The question here is which share of Pd replaced by Ag gives Pd (fcc) a lattice parameter a of 3.8969 Å, within 0.0010 Å. It is answered by a series of EAM calculations in LAMMPS. Calculations are available only at the settings 0, 3.7, 6.25 and 12.5 %.

The first run, at 6.25 %, gives 3.9003 Å. A second point is needed, as the value is too high but one run cannot show which way to go. At 12.5 %, the result is 3.9094 Å. A straight line through the last two runs reaches the target at about 3.9 %. The nearest available setting is 3.7 %, which gives 3.8962 Å. The result at 3.7 %, 3.8962 Å, agrees with 3.8969 Å within the tolerance, and the search stops after three runs.

The table below lists all runs described above, in the order in which they were carried out.

<table>
<tr><th>share replaced (%)</th><th>a (Å)</th></tr>
<tr><td>6.25</td><td>3.9003</td></tr>
<tr><td>12.5</td><td>3.9094</td></tr>
<tr><td>3.7</td><td>3.8962</td></tr>
</table>